We are looking among 10 films with (11-20) faces for one with an ionisation energy of 7.2 eV, give or take 0.2 eV. Candidates are calculated one by one with HSE06 in Quantum ESPRESSO. We did not relax the structures in this step. That had already been done with PBEsol.

Earlier calculations give the following band gap for each candidate.

```
candidate          crystal structure                    film  band gap (eV)
LiBr(11-20)                        –  8 Å, Br at the surface           6.16
Al2PN(11-20)                     R3m                   3.4 Å           3.57
YScN2(11-20)                       –  8 Å, Sc at the surface           1.90
Y2ScAlN4(11-20)                    –  8 Å, Al at the surface           2.32
LiAg2BrCl2(11-20)               P3m1                   3.8 Å           3.93
Li2BrF(11-20)                      –   8 Å, F at the surface           5.93
CsRbH2(11-20)                   R-3m                  10.7 Å           2.84
Li2IBr(11-20)                      –   8 Å, I at the surface           5.68
Sr2PH(11-20)                    P3m1                   4.4 Å           2.03
Li2BrCl(11-20)                     –  8 Å, Cl at the surface           6.43
```

Within films with (11-20) faces, the ionisation energy is mostly higher when the band gap is larger, based on earlier results. We lean on that here.

For the first candidate, Al2PN(11-20), the ionisation energy is 6.5 eV. Below target, so on to Li2IBr(11-20), where the band gap is larger (5.68 eV). It gives 7.6 eV. Since the value is too high, we try LiAg2BrCl2(11-20), which has a smaller band gap of 3.93 eV. Result: 7.2 eV. That matches the target of 7.2 eV, and the search ends with this crystal.